**Finding a target Young's modulus among crystals that contain carbon**

Among 12 crystals that contain carbon, I searched for a Young's modulus of 229.52 GPa within 10.00 GPa, running r2SCAN in the unnamed code for one candidate at a time. The table lists the formation energy for each candidate, from previous calculations.

```
candidate       structure  formation energy (eV/atom)
Zr2AlC           P6_3/mmc                      -0.779
VWC                Pmn2_1                      -0.387
HfTi2CN2           I4/mmm                      -1.611
SnC           zinc blende                       0.696
Ta3MoC2              P3m1                      -0.586
TiNb2GeC4            P3m1                      -0.009
Ta3Mo3C4N2             P2                      -0.573
Hf6Ta2Si2GeC           C2                      -0.518
Hf2TiCN2            P-3m1                      -1.652
Sn5C3               P-43m                       0.941
WMoC               I4_1md                      -0.053
HfTi2C2N             I4mm                      -1.337
```

Among crystals that contain carbon, a higher formation energy has mostly gone with a lower Young's modulus in earlier results, so the search uses that.

VWC first: 415.81 GPa. Above target, so the next candidate has a higher formation energy: SnC at 0.696 eV/atom. It gives 226.20 GPa. That is close enough to 229.52 GPa to be within the tolerance, so this crystal is the one sought.